### Screening point defects in crystals that contain lanthanum for a target value of the maximum gap near the Fermi level

From 9 point defects in crystals that contain lanthanum, a crystal is to be identified whose maximum gap near the Fermi level is 3.7 eV, within 0.1 eV. The maximum gap near the Fermi level is obtained one candidate at a time from PBEsol calculations in GPAW 26.7.0. Earlier calculations provide the change in volume per atom for every candidate, as shown below.

```
candidate	crystal structure	defect	change in volume (%)
LaPtSb	half-Heusler	Sn-doped, cell of 24 atoms	0.34
LaCuSO	P4/nmm	Cl-doped, cell of 32 atoms	3.95
KLaO2	R-3m	25% Zr	-6.57
LaFeSb2O6	R3	Sn-doped, cell of 30 atoms	-3.46
LaYAl2O6	R32	Cd-doped, cell of 40 atoms	4.07
La2SO2	P-3m1	Cd-doped, cell of 30 atoms	-0.69
LaLuO3	Pnma	8.33% Cl	6.81
Ba2LaNbO6	C2/m	8.33% Cl	5.63
La2O3	P-3m1	P-doped, +1.5% biaxial strain in the (0001) plane, cell of 30 atoms	3.54
```

The choice is guided by earlier results for point defects in crystals that contain lanthanum: where the change in volume per atom is larger, the maximum gap near the Fermi level is mostly larger as well. For P-doped La2O3, the first candidate, the calculation gives 2.3 eV. The value is too low. Taking LaLuO3 with 8.33% Cl next, whose change in volume per atom is 6.81 % and thus larger, gives 3.7 eV. This crystal therefore satisfies the condition, and the search ends after two runs.